Calculations with PBEsol, performed in VASP, are used to determine the biaxial strain in the (0001) plane at which the density of LaAl2BiO6 (R32) equals 7.39 g/cm³ to within 0.02 g/cm³. Calculations are available only at the following settings: 0, +1, +2 and +3 %.

A first calculation is made at 0 % and returns 7.68 g/cm³. So far the value is too high. It is known that stretching a crystal usually lowers its density. The search therefore moves to +1 %, and the result is 7.57 g/cm³. A linear estimate from the two latest runs gives approximately +2.6 %. The nearest available setting is +3 %, where the result is 7.35 g/cm³. Between +1 % and +3 % the target must be crossed. The next calculation is accordingly placed at +2 % and gives 7.46 g/cm³. Although 7.39 g/cm³ lies between the results for +2 % and +3 %, which are adjacent among the available settings, neither result falls within the tolerance. Of the two, +3 % comes closest, with 7.35 g/cm³. Interpolating linearly gives an estimate of about +2.6 %.